Calculations with PBEsol, performed in GPAW, were used to establish at which biaxial strain in the (010) plane the volume per atom of Ti3NbSi2C2 (Pmm2) came to 13.596 Å³ within a tolerance of 0.020 Å³. Only the settings -0.5, 0, +0.5 and +1 % were accessible to the calculations.

A first calculation was carried out at 0 % and gave 13.504 Å³.

The current value was too low, and because stretching a crystal usually gives it more volume, the search turned to the side this implied. At +0.5 % the result was 13.608 Å³.

This value satisfied the tolerance set for the target, and the search finished after two runs in total.